Finding the biaxial strain in the (111) plane at which ScS (rock salt) reaches a target Fermi velocity

At which biaxial strain in the (111) plane does the Fermi velocity of ScS (rock salt) reach 7.45 ×10⁵ m/s, within 0.01 ×10⁵ m/s? We answer this with PBEsol calculations in the unnamed plane-wave code. Only a fixed set of settings can be used. These are 0, +1, +2 and +3 %.

We begin with 0 % and obtain 7.56 ×10⁵ m/s. The first run already sat at an end of the range and came out too high. So the search can only move in one direction. We try +1 % next. It gives 7.45 ×10⁵ m/s. That is within the tolerance, so the search stops here.